## TiCo2Ir (P4/mmm): setting the in-plane stress by biaxial strain in the (110) plane

We look for the biaxial strain in the (110) plane that gives TiCo2Ir (P4/mmm) an in-plane stress of -3.099 GPa, to within 0.600 GPa. Each run is a PBEsol calculation in CP2K. We may pick from -1, -0.5, +0.5 and +1 %. No other setting can be run.

First try: -1 %. This gives -5.742 GPa. Our value is too low. Because more stretching needs more tensile stress, the search moves toward +0.5 %. That run gives 2.703 GPa. The linear estimate from the last two runs is -0.53 %. Nearest to that is -0.5 %, which gives -2.824 GPa. That is close enough to -3.099 GPa. The search stops after three runs.